Aim of this experiment: find, among 12 crystals of space group Pmm2, one with a minimum direct gap of 1.87 eV (tolerance 0.06 eV). Method: PBE in SIESTA, one candidate after the other. Previous calculations provide the mean nearest-neighbour distance of all candidates, and we summarise them in the table that follows.

```
candidate    mean nearest-neighbour distance (Å)
RbLaSeO                                    2.619
Zr3HfSe8                                   2.693
Al2In2Sb3As                                2.694
MgZnO2                                     1.999
ZnCdSeS                                    2.476
MgCd2SnO4                                  2.112
CsInSO                                     2.431
MgZnSeS                                    2.460
BC2N                                       1.556
BaCaPI                                     2.918
Ba2TiSnO6                                  2.155
KLaHf2O6                                   2.199
```

For crystals of space group Pmm2, earlier results indicate that the minimum direct gap is mostly smaller when the mean nearest-neighbour distance is larger. The next candidate is chosen with this in mind.

1. We start with Al2In2Sb3As and obtain a minimum direct gap of 0.19 eV.
2. The value falls short of the target. A candidate with a smaller mean nearest-neighbour distance is MgZnO2 (1.999 Å), and its result is 1.63 eV.
3. That is too low, so a crystal with a smaller mean nearest-neighbour distance is next: BC2N, with a mean nearest-neighbour distance of 1.556 Å. It gives 1.92 eV.

Hence this crystal is the one we set out to find, and the search ends.